At what strain along [0001] under uniaxial stress does the density of MoN (NiAs type) come to 9.51 g/cm³ (within 0.01 g/cm³)? To find out, we ran LDA calculations in VASP. The available settings are -4.5, -3, -1.5 and 0 %, and no others can be run.

Our first run is at -3 %, with a result of 9.56 g/cm³.

The value so far is too high. Since stretching a crystal usually lowers its density, the next setting to try is -1.5 %, and it gives 9.51 g/cm³.

This is close enough to the target of 9.51 g/cm³, which ends the search after two runs.